We have been determining, by calculation with MACE-MPA-0 in MACE 0.3.16, which biaxial strain in the (010) plane gives TaNbP2 (Pmm2) a mean nearest-neighbour distance of 2.5051 Å to within 0.0007 Å. Only the settings -1.5, -1, -0.5 and 0 % were available for runs, and no values between them have been computed.

Our starting point was 0 %, where the calculation gave 2.5105 Å.

The value obtained so far was too high, and since stretching a crystal usually moves its atoms apart, the search moved to -0.5 %, which gave 2.5051 Å.

Since this is within the tolerance, the search was complete.